# Search for a target minimum optical phonon frequency among crystals of space group R3m

Among 13 crystals of space group R3m, a crystal is sought whose minimum optical phonon frequency equals 61.0 cm⁻¹, within 3.0 cm⁻¹. Each candidate is calculated in turn with r2SCAN in the unnamed plane-wave code. Known from earlier calculations, the mean nearest-neighbour distance of the candidates is as follows.

```
candidate    mean nearest-neighbour distance (Å)
Tl3AsSe3                                   2.732
Zn5Te4Se                                   2.586
Al4Sb3As                                   2.591
PbZrO3                                     2.108
Cu3TeS3Cl                                  2.314
Cd3Hg2Se2S3                                2.574
Al2O3                                      1.864
GaInSbN                                    2.185
Cd5Te4Se                                   2.782
Hg5Te4Se                                   2.794
Al3GaInN5                                  1.917
InGaZnO4                                   1.981
Sc2AlIn2N5                                 2.216
```

For crystals of space group R3m, earlier results indicate that the minimum optical phonon frequency is mostly lower where the mean nearest-neighbour distance is larger. This trend guides the choice.

1. The search starts with Al2O3, whose minimum optical phonon frequency is found to be 232.2 cm⁻¹.
2. A larger mean nearest-neighbour distance is needed after this high result, and Hg5Te4Se, at 2.794 Å, is calculated next, giving 15.2 cm⁻¹.
3. A linear estimate puts the target at a mean nearest-neighbour distance of about 2.598 Å. Of the remaining crystals, Al4Sb3As is nearest, at 2.591 Å, and it yields 46.3 cm⁻¹.
4. Joining the last two results by a straight line gives a mean nearest-neighbour distance of roughly 2.495 Å for the target. With a mean nearest-neighbour distance of 2.574 Å, Cd3Hg2Se2S3 is the closest of those left, and its result is 16.2 cm⁻¹.
5. The result for Cd3Hg2Se2S3 moved away from the target, against the rule of thumb, so the mean nearest-neighbour distance is not all that determines the outcome. The search continues. A smaller mean nearest-neighbour distance is needed after this low result, and Cu3TeS3Cl, at 2.314 Å, is calculated next, giving 61.1 cm⁻¹.

The result matches the target of 61.0 cm⁻¹ within the tolerance, so this is the crystal that was looked for.